Thickness of a film with (11-20) faces as a control of the minimum direct gap in ZnCdO2 (R3m)

This section locates, by LDA calculations in Quantum ESPRESSO, the thickness of a film with (11-20) faces for which the minimum direct gap of ZnCdO2 (R3m) equals 0.852 eV within 0.020 eV. Calculations are available only at 5, 6.6, 8.3 and 10 Å.

The calculation at 10 Å, the starting point, gives 0.656 eV. At the extreme setting the first result was too low, which leaves settings on one side only. The next run, at 8.3 Å, gave 0.739 eV. Since the last step approached the target without reaching it, we go further, to 6.6 Å, and obtain 0.865 eV. The result meets the target of 0.852 eV within the tolerance, ending the search after three runs.